Surface energy across films with (11-20) faces: locating a wanted value

We look for a crystal among 16 films with (11-20) faces with a surface energy of 1.35 J/m², to within 0.07 J/m². Each candidate is calculated separately, using PBEsol in VASP 6.6.1. For each candidate, the mean nearest-neighbour distance is already available from earlier calculations. The values are as follows.

```
candidate,crystal structure,film,mean nearest-neighbour distance (Å)
LiInTe2(11-20),P3m1,6.8 Å,2.6968
Si3PbC4(11-20),P3m1,8.1 Å,1.8516
CoPt(11-20),R-3m,8.0 Å,2.5051
CoCuSi4(11-20),R-3m,7.7 Å,2.3019
Al2GaSb3(11-20),P3m1,6.5 Å,2.6593
SrAl2Si2(11-20),P-3m1,10.4 Å,2.6078
LiGaO2(11-20),R-3m,4.4 Å,1.8960
CaMn2P2(11-20),P-3m1,3.7 Å,2.3438
AlGa4As3P2(11-20),R3m,7.9 Å,2.3768
LaHg2(11-20),P6/mmm,12.5 Å,3.0409
KNdTe2(11-20),R-3m,4.6 Å,3.1108
MgGeN2(11-20),R3m,9.6 Å,1.8554
TiSiC2(11-20),P3m1,8.1 Å,1.8770
MgZnCdO3(11-20),P3m1,6.2 Å,1.9662
CaZn2SbAs(11-20),P3m1,6.4 Å,2.6073
MgCdSe2(11-20),P3m1,8.5 Å,2.5477
```

Among films with (11-20) faces, a larger mean nearest-neighbour distance has mostly gone with a lower surface energy in earlier results, and the search uses this to choose the next candidate. The first candidate is TiSiC2(11-20), and its surface energy comes out as 2.08 J/m². Since the value is too high, we pick AlGa4As3P2(11-20), whose mean nearest-neighbour distance is larger at 2.3768 Å. The calculation gives 0.75 J/m². Drawing a straight line through the last two results, we expect the target near a mean nearest-neighbour distance of 2.1513 Å. The closest remaining candidate is CoCuSi4(11-20) at 2.3019 Å, which gives 1.32 J/m². This is the crystal the search was looking for.